# Tuning the band gap of Al2GaInO6 (Cm) through the biaxial strain in the (010) plane

We now ask at which biaxial strain in the (010) plane the band gap of Al2GaInO6 (Cm) reaches 4.23 eV, to within 0.01 eV, and we answer this with calculations using HSE06 in the unnamed plane-wave code. The starting point for these calculations was a set of structures already relaxed with r2SCAN. Here the choice is limited: a run can be performed at -0.8, 0, +0.8 and +1.6 %, and at no other setting.

Our first run is made at +1.6 % and returns 4.08 eV. A value that is too low at an end of the range tells us which way to go, since settings exist on one side only. The next step is +0.8 %, and this run gives 4.19 eV. That step moved the right way yet fell short, so the next run is at 0 %, further along, and it yields 4.23 eV. The result therefore lies close enough to the target of 4.23 eV, and we stop after three runs.